Which of 11 crystals that contain nitrogen has a band gap of 5.46 eV, within 0.10 eV? We calculate the band gap for one candidate at a time, using MGGAC in VASP 6.6.1. Before these calculations, the structures had been relaxed with a different method, r2SCAN. The following table lists the mean atomic mass of the candidates, which is already known.

| candidate | structure | mean atomic mass (u) |
|---|---|---|
| Al2GaN3 | P4/nmm | 28 |
| AlN | wurtzite | 20 |
| MgZrN2 | R-3m | 36 |
| MoN | WC type | 55 |
| Al2GaInN4 | Amm2 | 37 |
| WN | WC type | 99 |
| TiN | Cm | 31 |
| Ti6NO2 | P-31m | 37 |
| Ga6AsPN4 | P3m1 | 48 |
| ZrZnN2 | P3m1 | 46 |
| Al2GaAsN2 | Cm | 38 |

For crystals that contain nitrogen, earlier results show that the mean atomic mass and the band gap mostly move in opposite ways. So a higher mean atomic mass points to a smaller band gap. I chose candidates with this in mind. We start with Al2GaN3. The result is 3.53 eV. Since the result is too low, we look for a lower mean atomic mass. AlN has 20 u. Its result is 5.46 eV. The value is close enough to 5.46 eV. This crystal is the answer.